### A search of crystals of space group P2_1/m that contain nitrogen by band gap

This section searches 13 crystals of space group P2_1/m that contain nitrogen for one with a band gap of 0.862 eV. A deviation of 0.090 eV is allowed. Each candidate is calculated separately with PBE in VASP. The next table shows one value per candidate. It is the volume per atom, taken from earlier calculations.

```
candidate  volume per atom (Å³)
ZrSi2N4                  12.620
Hf2GeN4                  14.933
Sc3InN4                  11.910
HfTi2N3                  10.364
ZrHfNbN3                 11.544
ScGaInN3                 11.473
SiGeSnN4                 13.341
Ti3CN2                    9.783
Sc3AlN4                  10.799
ZrHfRuN3                 11.454
BaCNClO                  19.975
HfSiGeN4                 13.262
ScAlInN3                 11.032
```

Among crystals of space group P2_1/m that contain nitrogen, a larger volume per atom mostly goes with a larger band gap. This is known from earlier results. It helps us choose the next candidate.

I started with SiGeSnN4. The calculation gives 1.530 eV. The last result is above the target. So I looked for a smaller volume per atom. Sc3InN4 has a volume per atom of 11.910 Å³ and gives 0.863 eV. This crystal meets the target. No further candidates need to be checked.